## Pressure as a control on the density of Cd5TeSeS3 (Imm2)

We ask at which pressure the density of Cd5TeSeS3 (Imm2) reaches 5.359 g/cm³, within 0.030 g/cm³, and answer this with calculations using PET-MAD-S 1.6 in UPET. We restrict the runs to 0, 2, 4, 6 and 8 GPa, and no intermediate settings are computed.

The first run, at 0 GPa, gives 5.162 g/cm³. The search now has a value that is too low. Because pressure raises the density, it turns to 4 GPa, and this run produces 5.515 g/cm³. The two most recent runs define a straight line that meets the target at about 2.2 GPa. The run at 2 GPa, the nearest available setting, gives 5.348 g/cm³. This is within the tolerance of the target value, so the search ends.